Here's a search for the biaxial strain in the (001) plane at which Si2GeSn (P-4m2) has a volume per atom of 24.612 Å³ (tolerance 0.050 Å³). All runs are PBE, done in VASP 6.6.1. For reference, the setup only allows runs at -1.5, -0.75, 0, +0.75 and +1.5 %.

The first run, at -1.5 %, gives 24.370 Å³. The current value is too low, and stretching a crystal usually gives it more volume. That makes -0.75 % the sensible next step. It gave 24.604 Å³. That sits within the tolerance of the target, so no further runs are needed. Total: two runs.